Which of 8 crystals of space group Pm has a maximum zone-centre phonon frequency without LO shift of 393.12 cm⁻¹, within 30.00 cm⁻¹? To answer this, the maximum zone-centre phonon frequency without LO shift was calculated for one candidate at a time with PBEsol in the unnamed plane-wave code.

Listed below is the mean nearest-neighbour distance for each candidate, as known from earlier calculations.

```
candidate    mean nearest-neighbour distance (Å)
Cd4SeS3                                     2.53
ZrSi4GeN8                                   1.76
Al2Ga4SbP5                                  2.38
TiSi4GeN8                                   1.75
HfSi4GeN8                                   1.76
Al2In2BiAs3                                 2.53
TiVSiGe                                     2.51
Al2Ga4SbAs5                                 2.46
```

In earlier results for crystals of space group Pm, a larger mean nearest-neighbour distance usually came with a lower maximum zone-centre phonon frequency without LO shift. Candidates were selected with this in mind.

Calculation starts with ZrSi4GeN8, which gives 1057.25 cm⁻¹. As the value is above the target, Al2Ga4SbAs5 is chosen next for its larger mean nearest-neighbour distance of 2.46 Å, and it gives 367.18 cm⁻¹. This crystal is therefore the one sought, and the search ends here.